Target: a density of 7.054 g/cm³ for Co3RuSi4 (R3), within 0.020 g/cm³. The biaxial strain in the (0001) plane is varied in PBE runs with VASP 6.6.1. Settings are limited to -2, -1, 0, +1 and +2 %.

The first run, at -2 %, gives 7.173 g/cm³. The value so far is too high. Since stretching a crystal usually lowers its density, the next run uses 0 %, which gives 7.002 g/cm³. A straight line through the last two runs reaches the target at about -0.6 %. The nearest available setting, -1 %, gives 7.087 g/cm³. The results for -1 % and 0 % lie on either side of the target 7.054 g/cm³, but neither is within tolerance. The closest is -1 % at 7.087 g/cm³. A straight line between the two results reaches the target at about -0.6 %.